At which strain along [001] under uniaxial stress does the volume per atom of Sc2Ge3Te3Se3 (C2/m) reach 26.44 Å³, within 0.01 Å³? This is determined by calculations with PBE in the unnamed code. The available settings are limited to -0.8, 0, +0.8 and +1.6 %.

Starting at 0 %, a value of 26.25 Å³ is found. The value so far is too low. Since stretching a crystal usually gives it more volume, the next setting was taken on the side this indicates: +0.8 %, which gave 26.34 Å³. By a straight line through the two latest results, the target lies at about +1.69 %. The run at +1.6 %, nearest to it, gives 26.44 Å³. This falls within the tolerance, so no further settings were tried.